The question here is which pressure gives RuPbO3 (cubic perovskite) a change in volume per atom of -2.5 %, within 0.2 %, and we settled it with PBEsol calculations in the unnamed code. The available runs are restricted to 2.5, 5, 7.5 and 10 GPa, and intermediate settings were not computed.

The search began at 2.5 GPa, where the value is -1.3 %. With the first run at an extreme setting giving too high a value, there was only one way to go, and 5 GPa was run next, giving -2.4 %. With this the target of -2.5 % is met within the tolerance, and the search is complete.